### Matching a target volume per atom among crystals that contain palladium

This search uses PBEsol in VASP to calculate the volume per atom of 11 crystals that contain palladium, one at a time, until one comes to 12.16 Å³ within 0.20 Å³.

Here is the mean atomic mass of every candidate, which is known beforehand.

```
candidate             mean atomic mass (u)
Ti3PdSi2Ge2 (Pm)                        56
In2NiAgPd (P3m1)                       101
Co2Pd (P4/mmm)                          75
Co5Pd3SiGe3 (P3m1)                      72
Pd3PtRu2Si3 (Amm2)                      89
Co3PdSi4 (R3)                           49
MgPdF6 (R-3)                            31
Pd2Pt2SiGe3 (Pm)                       106
MnFeNi3Pd3 (Pmmm)                       76
FeCoPd (P3m1)                           74
Cd3Ag2Au3Pd4 (P-3m1)                   131
```

Previous results for crystals that contain palladium point to a simple pattern. Where the mean atomic mass is higher, the volume per atom is mostly larger as well, and the search follows that.

The first candidate is Pd3PtRu2Si3, with a volume per atom of 13.93 Å³.

Above target. Next is Co5Pd3SiGe3, chosen for its lower mean atomic mass (72 u), and it gives 12.44 Å³.

Too high, so the next pick has a lower mean atomic mass. That is Ti3PdSi2Ge2, at 56 u, and it comes out at 15.63 Å³.

Here the rule of thumb fails: Ti3PdSi2Ge2 lands further from the target. Mean atomic mass is clearly only part of the picture. The search continues. To bring the value down to the target, we chose a crystal with a lower mean atomic mass, namely MgPdF6 at 31 u. The result is 12.08 Å³.

This is the crystal we were looking for, found after four runs.